Here the task was to find, among 10 crystals of space group Pm, a crystal with a minimum direct gap of 3.7 eV (tolerance 0.1 eV). We worked through them one by one with PBE calculations in CP2K.

Here is the formation energy for each candidate, as known from earlier calculations.

```
candidate    formation energy (eV/atom)
ScAl3N4                         -1.4569
YAl3O6                          -3.0221
Cs2Y2S3O                        -2.0275
HfSi4GeN8                       -0.9066
Ga3In4BN8                       -0.0751
Al4In4SbAs7                     -0.3072
LaLuAl2O6                       -2.9947
Rb2Y2S3O                        -2.0658
Ga5InAs4P2                      -0.3441
K2Y2S3O                         -2.1094
```

Earlier work on crystals of space group Pm had shown that a higher formation energy mostly meant a smaller minimum direct gap, so we chose accordingly. First up was Ga3In4BN8. Its minimum direct gap was 0.3 eV. It was too low, so we went for a crystal with a lower formation energy. That was LaLuAl2O6, at -2.9947 eV/atom, and it came out at 2.2 eV. That was too low, so the next crystal had a lower formation energy. It was YAl3O6, with -3.0221 eV/atom, and it gave 3.7 eV. So this was the crystal we had been looking for.